We seek, among 13 crystals that contain sodium, a crystal whose volume per atom equals 30.454 Å³ to within 0.700 Å³, calculating the volume per atom of each candidate in turn with SIESTA using optB88-vdW.

Listed below is the known mean atomic mass of each candidate crystal.

| candidate | structure | mean atomic mass (u) |
|---|---|---|
| NaInBr4 | P3m1 | 76.2 |
| NaLiCrO4 | Cmcm | 20.8 |
| Na4Au2SbAs | Amm2 | 85.3 |
| K3NaF4 | Pm-3m | 27.0 |
| NaLi2Bi3S6 | C2/m | 71.3 |
| Na2SnCl6 | Fm-3m | 41.9 |
| NaSb | P6_3/mmc | 72.4 |
| Na6ZnGe2 | C2/m | 38.7 |
| Na2WO4 | spinel | 42.0 |
| NaTiS2 | R-3m | 33.7 |
| NaLiAl2O4 | C222_1 | 18.5 |
| BaNaZrNbO6 | F-43m | 44.0 |
| NaMgGe | P4/nmm | 40.0 |

Since earlier results for crystals that contain sodium show that those with a higher mean atomic mass mostly have a larger volume per atom, the mean atomic mass of each candidate offered a guide to where its volume per atom would lie.

NaSb is taken as the first candidate and yields 36.681 Å³.

As the result exceeds the target, the search turns to a crystal with a lower mean atomic mass, namely BaNaZrNbO6 (44.0 u), and obtains 13.942 Å³.

Joining the last two results by a straight line suggests a mean atomic mass near 64.6 u. The nearest remaining candidate is NaLi2Bi3S6, with 71.3 u, for which the result is 22.882 Å³.

After three runs, the search ends without a match. Both the accumulated results and the selection rule point to a mean atomic mass between 71.3 u and 72.4 u for the sought crystal, but no remaining candidate lies in this range, and the nearest result, 36.681 Å³, belongs to NaSb.